Runs with MACE-MPA-0 in MACE are used to find the biaxial strain in the (001) plane at which ZnCd2Te3 (I-4m2) reaches a density of 5.56 g/cm³. A deviation of up to 0.01 g/cm³ is accepted. The settings available for runs are -3, -2, -1 and 0 %, and no others.

The search begins with a run at −1 %, which gives 5.47 g/cm³. So far the result is too low. Since stretching a crystal usually lowers its density, the next run uses −2 %. The result is 5.51 g/cm³. A straight line through the two latest points suggests −3.2 %. Running at −3 %, as close as the settings allow, gives 5.56 g/cm³. The result lies within the tolerance. No further runs are needed.